## Which of the crystals of space group C2/m that contain tin has the density of states near the Fermi level I want?

Among 12 crystals of space group C2/m that contain tin I want to find one with a density of states near the Fermi level of 0.39 states/eV per atom, within 0.01 states/eV per atom. The density of states near the Fermi level is computed with PBE in FLEUR MaX-R8.1 for one candidate after another. I should add that the structures themselves were relaxed earlier with PBEsol, not with the method used for these values. Each candidate comes with a known mean atomic mass, given in this table.

| candidate | mean atomic mass (u) |
|---|---|
| In2Au3Sn | 156.54 |
| Cu2AgSn2 | 94.48 |
| Sr2RuSnO6 | 49.10 |
| CuSn3 | 104.92 |
| Ag2Au3Sn | 154.23 |
| SiSnPb | 118.00 |
| GeSn | 95.67 |
| In2CuSn | 102.97 |
| InSn | 116.76 |
| RuSnPb2O6 | 73.02 |
| Ni3Sn2Sb2 | 93.86 |
| Ti3Sn2Sb2 | 89.22 |

I rely on a pattern seen earlier for crystals of space group C2/m that contain tin: those with a higher mean atomic mass mostly show a lower density of states near the Fermi level.

To begin, I calculate CuSn3 and obtain a density of states near the Fermi level of 0.45 states/eV per atom. Too high, then. I move to InSn, whose mean atomic mass is higher at 116.76 u, and get 0.46 states/eV per atom. Contrary to what the rule of thumb suggests, InSn is further from the target than before. The mean atomic mass alone does not settle the matter, so I go on. Since the value lies above the target, I choose a crystal with a higher mean atomic mass. This is Ag2Au3Sn (154.23 u), which gives 0.23 states/eV per atom. A linear estimate from the last two runs gives a mean atomic mass of about 128.16 u. The closest candidate still available is SiSnPb, at 118.00 u, and it comes out at 0.40 states/eV per atom. That meets the target 0.39 states/eV per atom within the tolerance, so the search ends with this crystal.